Here we search for the strain along [100] under uniaxial stress at which the volume per atom of TiTaSi4 (F222) equals 14.18 Å³ to within 0.01 Å³, using MACE-MPA-0 in MACE. The settings we can compute are limited to -2.4, -1.6, -0.8 and 0 %.

The starting point is 0 %, with a result of 14.36 Å³.

With the value too high at this point, the physics helps: stretching a crystal usually gives it more volume. Following that, the next setting is −0.8 %, which gave 14.29 Å³.

From a straight line through the two latest points, the target should lie near −2.06 %. At −2.4 %, the nearest available setting, we get 14.15 Å³.

The target lies between the results at −2.4 % and −0.8 %, so we try −1.6 %, which lies between them. It gives 14.22 Å³.

The target of 14.18 Å³ lies between the results for −2.4 % and −1.6 %, which are neighbouring settings, but neither is within the tolerance. The closer one is −2.4 %, with 14.15 Å³. A straight line between the two results reaches the target at about −2.06 %.

All of the runs mentioned above are gathered in the following table, in the order they were made.

```
strain (%)  volume per atom (Å³)
0                          14.36
−0.8                       14.29
−2.4                       14.15
−1.6                       14.22
```